This memo reports a search among 11 crystals of space group P3m1 for one with a minimum direct gap of 2.05 eV, to within 0.06 eV. Candidates are calculated one after another with PBEsol using GPAW 26.7.0. Prior to the calculations, each structure was relaxed with PBE. Known values of mean atomic mass for all candidates are given in the following table.

```
candidate	mean atomic mass (u)
MgZn2HgS4	60.49
Al3SbAs2	58.76
MgZn3O4	35.56
Mg6TeSe2S3	43.96
Sc2GaN3	33.61
MgZn3Se4	67.04
MgZn3S4	43.59
Cd5HgTe6	127.35
Al3SbAsP	51.43
Zn3CdTe4	102.37
Zn2CdTe3	104.33
```

For crystals of space group P3m1, earlier results link a higher mean atomic mass to a smaller minimum direct gap in most cases. The choice of candidates follows that trend.

First up is Mg6TeSe2S3, at 1.26 eV. Next, Sc2GaN3, picked for its lower mean atomic mass of 33.61 u because the last value was too low. It returns 2.04 eV. Since this crystal fits, the search stops after two runs.